We want to find the share of Se replaced by S at which ZnIn2Se4 (P-42m) has a mean nearest-neighbour distance of 2.50 Å, with a tolerance of 0.01 Å. To do this, we run PBEsol calculations in VASP 6.6.1 at several settings. Keep in mind that the search is limited to the settings 0, 25, 50, 75 and 100 %, because runs can only be carried out at these.

We begin at 50 % and obtain 2.41 Å. That is lower than we want. One run alone does not show which way the setting should change, so a second run follows at 100 %, giving 2.38 Å.

We stepped the wrong way. Going the other way, to 25 %, gives 2.44 Å. We moved in the right direction but stopped short of the target. Going on to 0 % gives 2.50 Å. This result meets the target within the tolerance, so we stopped the search at this point.